The volume per atom of AlIn3N4 (Cm) depends on the biaxial strain in the (001) plane. We look for the biaxial strain in the (001) plane at which it equals 13.899 Å³, within 0.020 Å³. All runs use PBEsol in Quantum ESPRESSO 7.5. Runs are possible only at the settings -1.5, -0.75, 0, +0.75 and +1.5 %.

Step 1: run at 0 %. The value is 14.139 Å³. Physics helps here: stretching a crystal usually gives it more volume. The current value is too high. So we move to −0.75 %. Its result is 14.026 Å³. A straight line through the last two runs reaches the target at about −1.59 %. The nearest available setting is −1.5 %. It gives 13.911 Å³. That is close enough to 13.899 Å³. No further run is needed.